**Search among crystals that contain phosphorus for a crystal with a given minimum optical phonon frequency**

I want to find, among 11 crystals that contain phosphorus, one with a minimum optical phonon frequency of 42 cm⁻¹, within 8 cm⁻¹. I compute the candidates one after another with r2SCAN in VASP.

Before starting, I collect the known bulk modulus of each candidate from earlier calculations in a table.

| candidate | bulk modulus (GPa) |
|---|---|
| Ga4SbAs2P (P-42m) | 70 |
| CaCd2P2 (P-3m1) | 61 |
| Ba2BiPO6 (Fm-3m) | 152 |
| BPO4 (I-4) | 64 |
| In4PN3 (P-43m) | 113 |
| Al4PN3 (P-43m) | 163 |
| AlInBiP (Pmm2) | 56 |
| In3SbAsP (Cm) | 55 |
| CsMg4As2P (P4/mmm) | 31 |
| In3AuP2Te2 (P-4m2) | 57 |
| AlInSbP (P3m1) | 61 |

Earlier results for crystals that contain phosphorus show that those with a higher bulk modulus mostly have a higher minimum optical phonon frequency. I use this to guide the choice of the next candidate. My first calculation is for Ga4SbAs2P. It gives 77 cm⁻¹. Since the result exceeds the target, I choose In3SbAsP, with a lower bulk modulus of 55 GPa. It yields 47 cm⁻¹. The target of 42 cm⁻¹ is met by In3SbAsP, with 47 cm⁻¹. This concludes the search after two runs.